Aim: find the pressure at which NbNiSi4 (F222) has a volume per atom of 13.781 Å³ (tolerance 0.040 Å³). Method: PBE, run in VASP. Only 0, 2, 4, 6 and 8 GPa can be run, and nothing else is available.

At 0 GPa the result is 13.893 Å³. 2 GPa next, because the value is too high and pressure lowers the volume per atom. Result: 13.711 Å³. Search ended without a match. The target (13.781 Å³) falls between the results for 0 GPa and 2 GPa, which are adjacent settings, yet both are outside tolerance. 2 GPa comes nearest with 13.711 Å³. Linear interpolation puts the target at roughly 1.2 GPa.